## Crystals of two elements with a prescribed effective hole mass

Which of the 13 crystals of two elements has an effective hole mass of 1.808 mₑ, within 0.070 mₑ, is found by calculating candidates in turn with rev-vdW-DF2 in CP2K.

For each candidate, the minimum direct gap is already available from previous calculations:

```
candidate,structure,minimum direct gap (eV)
CaO,rock salt,4.070
SiS2,C222_1,2.561
GeF2,P2_12_12_1,4.431
BaSe3,P4/mbm,0.962
MoTe2,P6_3/mmc,0.957
InCl,I4/mmm,1.608
MgF2,fluorite,6.886
HfO2,Pca2_1,4.598
SiO2,I4_1/amd,6.446
NaN3,C2/m,4.366
V2O5,P2_1/m,1.702
SiS2,I-42d,3.002
MoS2,R3m,1.710
```

Within crystals of two elements, earlier results show that candidates with a larger minimum direct gap mostly have a larger effective hole mass. The next candidate is chosen accordingly.

The first candidate is SiO2. Its effective hole mass comes out at 2.491 mₑ. Since the value exceeds the target, we move to a smaller minimum direct gap and take HfO2, whose minimum direct gap is 4.598 eV. The result is 1.794 mₑ. This crystal meets the target 1.808 mₑ within the tolerance, so it is the one sought. The search ends after two runs.